### The bulk modulus of crystals that contain silver: finding a match to a target

Among 12 crystals that contain silver, one with a bulk modulus of 85.49 GPa, within 6.00 GPa, is sought. Candidates are calculated one at a time with PBEsol in the unnamed code. Earlier calculations supply the following values of formation energy:

\begin{tabular}{lrr}
\hline
candidate & structure & formation energy (eV/atom) \\
\hline
InCd2AgSe4 & I-42m & -0.468 \\
Sc2Hf2Cu3Ag & I4mm & -0.146 \\
ZnCuAgGeS4 & I-4 & -0.427 \\
CuAgIrRu & P4mm & 0.158 \\
Mn6AlAgC2 & P4/mmm & -0.067 \\
ZrAg & P4/nmm & -0.154 \\
CuAg & WC type & 0.138 \\
TaAg3Pt & Cm & -0.025 \\
Al6Ag & R-3 & -0.008 \\
NiAg & R-3m & 0.278 \\
Cu3AgO2 & R-3m & -0.328 \\
MgAg2SnTe3S & Cc & -0.318 \\
\hline
\end{tabular}

In earlier results for crystals that contain silver, formation energy and bulk modulus mostly rise together, a higher formation energy coming with a higher bulk modulus. The next candidate is chosen accordingly.

The first result, for NiAg, is 161.79 GPa. The value is too high, so Mn6AlAgC2 is tried next for its lower formation energy of −0.067 eV/atom. It gives 198.84 GPa. The result for Mn6AlAgC2 moved away from the target, against the rule of thumb, so the formation energy is not all that counts. The search goes on. Being above the target, this calls for a candidate with a lower formation energy. InCd2AgSe4, at −0.468 eV/atom, gives 52.96 GPa. The last two results, joined by a straight line, suggest a formation energy of about −0.379 eV/atom. Among the rest, ZnCuAgGeS4 (−0.427 eV/atom) is nearest. It gives 77.97 GPa. Too low. Moving to a higher formation energy, the next candidate is Cu3AgO2 (−0.328 eV/atom), which yields 86.67 GPa. The search therefore ends here with the crystal sought.